There are 13 point defects in crystals that contain antimony to choose from. The aim is a defect formation energy of 2.0 eV, within 0.1 eV. Candidates are calculated one after the other with PBE+D3(BJ) in VASP.

The maximum shift of a host atom of every candidate is known from earlier calculations. It is shown below.

| candidate | crystal structure | defect | max. shift of a host atom (Å) |
|---|---|---|---|
| BiSb3Te5Se | R3m | Sb vacancy (site 2 of 3), cell of 29 atoms | 0.15 |
| ScSbTeSe2 | R3m | Se-on-Te antisite (next to 3 Sb), cell of 30 atoms | 0.04 |
| BiSb3Te6 | R3m | Te vacancy (site 1 of 6), cell of 29 atoms | 0.18 |
| NaSbTeSe | Pmn2_1 | Se interstitial, cell of 33 atoms | 1.17 |
| BiSbTe2Se | R3m | Bi interstitial, cell of 31 atoms | 3.58 |
| Sb2AsS2 | C2/m | S-on-As antisite, cell of 30 atoms | 0.12 |
| Sb6Te5Se4 | Cm | Te-on-Se antisite (site 2 of 4), cell of 30 atoms | 0.14 |
| Bi3SbTe4Se2 | R3m | Se vacancy (site 1 of 2), cell of 29 atoms | 0.15 |
| Bi3SbTe6 | R3m | Te vacancy (site 4 of 6), cell of 29 atoms | 0.24 |
| SbSeI | Pnma | I-on-Se antisite, cell of 36 atoms | 0.22 |
| Sb2As2Te3Se3 | Cm | As-on-Sb antisite (site 1 of 2), cell of 30 atoms | 0.12 |
| SbI3 | P-31m | Li interstitial, cell of 25 atoms | 0.09 |
| BiSb3Te5S | Cm | Te vacancy (site 1 of 5), cell of 29 atoms | 0.42 |

Earlier results for point defects in crystals that contain antimony help here. In them, maximum shift of a host atom and defect formation energy mostly increase together. The choice of candidate follows from this.

The first candidate is the Te vacancy in BiSb3Te6. Its defect formation energy comes out at 1.6 eV. The value lies below the target. So the next candidate should have a larger maximum shift of a host atom. We take the Te vacancy in BiSb3Te5S, whose maximum shift of a host atom is 0.42 Å. The result is 1.6 eV. The value is too low. We therefore choose a crystal with a larger maximum shift of a host atom. That crystal is the Se interstitial in NaSbTeSe, with 1.17 Å. It gives 1.0 eV. The value for the Se interstitial in NaSbTeSe went away from the target. This contradicts the rule of thumb. The maximum shift of a host atom is only part of the picture. The search goes on from here. Since the result is too low, the next candidate has a larger maximum shift of a host atom. It is the Bi interstitial in BiSbTe2Se, whose maximum shift of a host atom is 3.58 Å. The calculation gives 1.9 eV. The result lies within the tolerance. So this is the crystal sought.